We seek the pressure at which the density of Li2Se (antifluorite) equals 3.40 g/cm³ to within 0.03 g/cm³. The calculations use PBEsol as implemented in GPAW 26.7.0. Runs are limited to 0, 2, 4, 6 and 8 GPa, and no intermediate settings are available.

A first calculation is made at 0 GPa and gives 2.89 g/cm³.
Physically, pressure raises the density. As the value so far is too low, the next run was made with 4 GPa, which yields 3.17 g/cm³.
The last two results define a straight line that meets the target at about 7.3 GPa. At 8 GPa, the nearest setting available, the value is 3.40 g/cm³.
The result is within the tolerance of the target value, so no further runs are needed.

All runs mentioned in this section appear in the table that follows, arranged in the order of their execution.

| pressure (GPa) | density (g/cm³) |
|---|---|
| 0 | 2.89 |
| 4 | 3.17 |
| 8 | 3.40 |